The mean nearest-neighbour distance of Zr3Au (Pm-3n) should come to 2.6977 Å, within 0.0050 Å. Calculations in UPET with PET-MAD-S 1.6 show at which share of Zr replaced by Ta this happens. Runs are possible only at 0, 33.3, 66.7, 83.3 and 100 %.

At 0 %, the first result is 2.8390 Å.

The opening run takes an extreme setting. Its value comes out too high, so only the settings on one side stay in play. Next is 66.7 %, which gives 2.7183 Å.

By a straight line through the two latest runs, the target falls at about 78 %. The closest setting, 83.3 %, yields 2.6956 Å.

This meets the target of 2.6977 Å within the tolerance, and the search stops.